Target: static permittivity of 9.42 for AlBN2 (P3m1), within 0.04. Setting to vary: pressure. Calculations with AM05 in VASP. We can compute at 0, 4, 8 and 16 GPa and at no other settings.

Started at 0 GPa. Result: 10.25. Too high at the first run, which sat at the edge of the settings. So we can only go one way. The next run uses 8 GPa. Result: 9.79. By a straight line through the last two points, the target lies at about 14.4 GPa. The run at 16 GPa, the closest setting available, gives 9.44. The result is within the tolerance. The search is finished after three runs.

Full list of runs, in sequence:

| pressure (GPa) | static relative permittivity |
|---|---|
| 0 | 10.25 |
| 8 | 9.79 |
| 16 | 9.44 |